### Y2ScInN4 (R3m): finding the biaxial strain in the (0001) plane that gives the wanted mean nearest-neighbour distance

To find the biaxial strain in the (0001) plane at which the mean nearest-neighbour distance of Y2ScInN4 (R3m) comes to 2.3161 Å (within 0.0020 Å), I ran PBEsol calculations in Quantum ESPRESSO. Keep in mind that calculations could only be done for -4.5, -3, -1.5 and 0 %.

The first run, at 0 %, gives 2.3324 Å. So far the result is too high, and stretching a crystal usually moves its atoms apart. That points to -1.5 %, and running it gave 2.3156 Å. Close enough: the result is within tolerance, and two runs were needed in total. Between the runs, an interpolation puts exactly 2.3161 Å at roughly -1.46 %.